The problem is to find which of 13 crystals of space group Cm has an effective hole mass of 1.9 mₑ, within 0.1 mₑ. The effective hole mass is calculated with PBE in SIESTA, for one candidate at a time. It should be mentioned that the crystal structures had been relaxed with PBEsol before these values were calculated. Earlier work has established the minimum direct gap of all candidates. The values are as follows.

| candidate | minimum direct gap (eV) |
|---|---|
| Y3Al5N8 | 2.54 |
| YSc2Ga3N6 | 1.12 |
| YSc4InN6 | 1.00 |
| Y2ZrHfO7 | 4.67 |
| HfTi3O8 | 2.62 |
| AlGa2As2P | 1.49 |
| Al3GaIn2N6 | 1.85 |
| Ga5InP6 | 1.54 |
| AlGaO3 | 3.34 |
| AlGa2InO6 | 2.31 |
| GaAlSb2 | 0.82 |
| Si5GeC6 | 1.63 |
| Ga5BP6 | 1.61 |

For crystals of space group Cm, earlier results indicate that the effective hole mass is mostly larger where the minimum direct gap is larger. The choice of candidate is guided accordingly.

The search starts at Ga5InP6, whose calculated effective hole mass is 0.2 mₑ. Since the value is too low, the next candidate should have a larger minimum direct gap. We choose AlGaO3 (3.34 eV), which gives 3.5 mₑ. From a linear estimate based on the last two results, the target should lie at a minimum direct gap of about 2.47 eV. The nearest candidate left is Y3Al5N8 (2.54 eV), which gives 1.9 mₑ. The result matches the target of 1.9 mₑ within the tolerance, so this is the crystal we were looking for.